# ZrHf3N4 (Imm2): setting the uniaxial stress by strain along [010] under uniaxial stress

This section looks for the strain along [010] under uniaxial stress that brings the uniaxial stress of ZrHf3N4 (Imm2) to −8.7 GPa within 0.9 GPa. Each run is a PET-OMat-S calculation in UPET 0.3.1. Calculations are limited to this set: -2, -1, +1 and +2 %.

Starting at +2 %, we obtain 8.0 GPa. A value that is too high has to be corrected, and because more stretching needs more tensile stress, the correction means going to +1 %. That run gives 3.8 GPa. From the last two runs, a linear estimate puts the target at roughly −2.0 %. We run at −2 %, as close as we can get, and obtain −9.1 GPa. That is close enough to −8.7 GPa, and the search ends after three runs.